### Selecting a crystal from the crystals that contain phosphorus by its transverse speed of sound

The aim was to identify, among 13 crystals that contain phosphorus, a crystal whose transverse speed of sound is 3.1 km/s to within 0.2 km/s, with each candidate calculated in turn by MACE-MPA-0 in MACE 0.3.16.

From earlier calculations, the mean nearest-neighbour distance is available for all candidates. These values are listed below.

| candidate | mean nearest-neighbour distance (Å) |
|---|---|
| CrMoP2 (P-3m1) | 2.37 |
| B3SbAsP (Imm2) | 2.07 |
| AlPO4 (I-4) | 1.57 |
| BP (zinc blende) | 1.96 |
| Al3SbAsP (Imm2) | 2.47 |
| MgAg6P4 (P-6m2) | 2.68 |
| AlBP2 (P-4m2) | 2.11 |
| B4PN3 (Cm) | 1.63 |
| Ga4Sb3P (P-43m) | 2.51 |
| LiCdPO4 (I-4) | 1.72 |
| GaB2As2P (P3m1) | 2.07 |
| In3SbAsP (Pm) | 2.66 |
| Ag6SbPTe6 (R3m) | 2.75 |

Among crystals that contain phosphorus, a larger mean nearest-neighbour distance has mostly gone with a lower transverse speed of sound in earlier results, and the choice of candidates is guided by this.

For the first candidate, AlPO4, the calculation gives 3.4 km/s.

As the result is too high, B4PN3 was taken next because of its larger mean nearest-neighbour distance, 1.63 Å, and it gives 6.5 km/s.

The value for B4PN3 departs further from the target, against the expected trend, so the mean nearest-neighbour distance is evidently not the only factor. With the result above the target, we turned to Al3SbAsP, whose mean nearest-neighbour distance of 2.47 Å is larger, and found 3.1 km/s.

Since this lies within the tolerance, this crystal is the one that was looked for, and three runs were needed in all.